Which of 12 crystals that contain cadmium has a minimum direct gap of 4.10 eV, within 0.20 eV? To answer this, candidates are calculated one after another with PBE in CP2K 2026.2. The volume per atom of each candidate is known from earlier calculations and is listed in the table below.

```
candidate     structure  volume per atom (Å³)
ZnCdSeS            Pmm2                  25.0
Cd7Te2Se2S3        Imm2                  30.0
ZnCd2SeS2          P3m1                  25.5
ZnCd3HgTe4Se       C222                  33.9
BaCdBiF          P4/nmm                  28.5
CdSe           wurtzite                  30.0
BaCdF4           P4/mmm                  17.2
Li6CdCl8          Fm-3m                  19.2
Cd2SeS               Cm                  28.1
CdPbTe2            P3m1                  42.3
BaCdF4             R-3m                  17.1
ZnCd3PbTe4Se       C222                  36.1
```

Among crystals that contain cadmium, a larger volume per atom has mostly come with a smaller minimum direct gap in earlier results. The search used this to decide which candidate to try.

We start with Cd2SeS, which gives a minimum direct gap of 0.73 eV.

Too low, so a crystal with a smaller volume per atom is tried: BaCdF4 (R-3m), at 17.1 Å³, which gives 4.10 eV.

This is within the tolerance, and the search ended after two runs with this crystal.